Sequential PBEsol calculations in GPAW 26.7.0 are used to identify, among 12 sheets that contain bromine, a crystal with an in-plane Young's modulus of 20 N/m within 1 N/m. Previously calculated mean nearest-neighbour distances for all candidates are as follows.

```
candidate  mean nearest-neighbour distance (Å)
CaZnBr4                                 2.6668
PbBr2                                   3.0247
NiBr2                                   2.5012
PbIBr                                   3.0888
NiBrCl                                  2.4140
Mg2IBr3                                 2.6548
Mg2Br3Cl                                2.5864
SrIBr                                   3.1178
LiSbBr4                                 2.7562
CuBr                                    2.4528
SnIBr                                   3.0390
BaIBr                                   3.2830
```

Among sheets that contain bromine, previous calculations indicate that those with a larger mean nearest-neighbour distance mostly have a lower in-plane Young's modulus, which is used to select the next candidate. For Mg2IBr3, the first candidate, the calculated in-plane Young's modulus is 26 N/m. This is above the target, so the next candidate has a larger mean nearest-neighbour distance: LiSbBr4, with a mean nearest-neighbour distance of 2.7562 Å. It gives 19 N/m. This is the crystal that was sought, and the search ends.